Among 10 crystals that contain gallium, one with a volume per atom of 22.75 Å³ within 0.70 Å³ is the goal. We compute the volume per atom candidate by candidate with r2SCAN in VASP 6.6.1.

The table below lists the mean atomic mass of each candidate, which is already known.

| candidate | structure | mean atomic mass (u) |
|---|---|---|
| Al2GaIn4B3Sb10 | C2 | 92 |
| MgAlGaSe4 | R3m | 62 |
| GaInSbAs | Pmm2 | 95 |
| GaIn3As3P | Pm | 84 |
| GaAl3As4 | P-43m | 56 |
| GaSbN2 | R-3m | 55 |
| Hf2NbGaO8 | I-4 | 54 |
| Al3GaIn2SbAs5 | Cm | 73 |
| CsRbGa2S4 | C2 | 61 |
| Al5GaP6 | Cm | 33 |

The search draws on a trend among crystals that contain gallium: in earlier results, those with a higher mean atomic mass mostly show a larger volume per atom.

1. We begin with MgAlGaSe4 and obtain 23.91 Å³.
2. That is too high, so the next candidate has a lower mean atomic mass: CsRbGa2S4, at 61 u. It gives 30.27 Å³.
3. Against expectation, CsRbGa2S4 lands further from the target. The mean atomic mass alone does not govern the result, so we keep searching. Since the value is too high, the search moves to Al5GaP6, whose mean atomic mass is lower at 33 u. Its result is 20.45 Å³.
4. To raise the result, the next candidate is Hf2NbGaO8, whose mean atomic mass of 54 u is higher. It gives 10.63 Å³.
5. The result for Hf2NbGaO8 moves away from the target, against the rule of thumb, so the mean atomic mass is not all that matters. The search goes on. To raise the result, the next candidate is GaAl3As4, whose mean atomic mass of 56 u is higher. It gives 22.84 Å³.

This meets the target of 22.75 Å³, so this crystal is the one sought.